Which of 14 crystals that contain molybdenum has a Fermi velocity of 2.657 ×10⁵ m/s, within 0.200 ×10⁵ m/s? We calculated the Fermi velocity with PBEsol in Quantum ESPRESSO, one candidate at a time. All structures used here were relaxed beforehand with PBE.

For all candidates, the mean atomic mass is known in advance, as listed below.

```
candidate,structure,mean atomic mass (u)
RuMoN2,R-3m,56
WMo,Cmmm,140
TaWMo,Fmm2,154
TaMoN2,Imm2,76
RuMoN2,P3m1,56
MoSi,Cmmm,62
NbMo,CsCl type,94
TaMo,Cmmm,138
NbWMo,Fmm2,124
NbMo,Cmmm,94
HgMoSbN,P3m1,108
VMoN2,P-6m2,44
TiMoN2,P-6m2,43
TiTaMo2,P4/mmm,105
```

Earlier results for crystals that contain molybdenum show that those with a higher mean atomic mass mostly have a higher Fermi velocity. This trend was used to guide the choice among the candidates. The search started with NbMo (CsCl type), whose Fermi velocity comes out as 8.414 ×10⁵ m/s. As the result exceeds the target, we turned to a crystal with a lower mean atomic mass, namely TiMoN2 (43 u), which yields 2.564 ×10⁵ m/s. The result lies within the tolerance, and this crystal is therefore the one sought.